The question here is which biaxial strain in the (10-10) plane gives Si3GeO8 (P3) a band gap of 4.395 eV, within 0.010 eV. It is answered by a series of PBE calculations in Quantum ESPRESSO. Calculations are available only at the settings -1, 0, +1 and +2 %.

The search begins at +1 %, where the result is 4.314 eV. A second point is needed, as the value is too low but one run cannot show which way to go. At −1 %, the result is 4.426 eV. A straight line through the last two runs reaches the target at about −0.4 %. The nearest available setting is 0 %, which gives 4.376 eV. Although the target of 4.395 eV lies between the results for −1 % and 0 %, which are adjacent settings, neither result is within the tolerance. Of the two, 0 % comes closest, giving 4.376 eV. Interpolating linearly between them, the target would be reached at about −0.4 %.